## Search over the pressure for a target lattice parameter c of MoPBr (P-6m2)

The aim is a lattice parameter c of 12.1570 Å for MoPBr (P-6m2), within 0.0100 Å. The pressure required is searched for with PBE+D3(BJ) in VASP. No settings other than 0, 1.5, 3 and 6 GPa were considered in the runs.

A first run at 6 GPa gives 11.8653 Å. So far the value is too low. 1.5 GPa is tried next, since pressure usually shortens the lattice parameters. It gives 12.0628 Å. The target is estimated at about -0.6 GPa by a straight line through the last two points. A run at 0 GPa, the nearest available setting, gives 12.1546 Å. The target is thus met within the tolerance after three runs.